Crystals that contain gallium and the search for a wanted estimated Vickers hardness

We look among 10 crystals that contain gallium for one whose estimated Vickers hardness equals 18.34 GPa to within 0.50 GPa. Each candidate in turn receives an r2SCAN+rVV10 calculation in the unnamed plane-wave code.

Earlier calculations give the bulk modulus of each candidate, as the following table lists.

| candidate | structure | bulk modulus (GPa) |
|---|---|---|
| GaAlN2 | P-4m2 | 206.46 |
| GaInAs2 | R3m | 65.34 |
| GaInAs2 | Amm2 | 66.09 |
| AlGaSbAs | R3m | 65.32 |
| AlGa5N6 | P3m1 | 202.91 |
| GaAlAs2 | P-4m2 | 76.29 |
| GaAlSb2 | P-4m2 | 56.65 |
| GaAlP2 | P-4m2 | 91.01 |
| Al2Ga3InN6 | P31m | 193.97 |
| GaInAs2 | P-4m2 | 66.46 |

Among crystals that contain gallium, a higher bulk modulus mostly goes with a higher estimated Vickers hardness, as earlier results show. The search uses this relation to choose its candidates.

The first candidate is GaInAs2 (P-4m2), and its estimated Vickers hardness comes out as 5.44 GPa. Too low a value calls for a higher bulk modulus. With 202.91 GPa, AlGa5N6 fits, and its calculation yields 17.56 GPa. This result is too low, so we turn to a crystal with a higher bulk modulus: GaAlN2, whose bulk modulus is 206.46 GPa. It gives 18.24 GPa. Here the result agrees with the target of 18.34 GPa, which identifies this crystal as the one sought.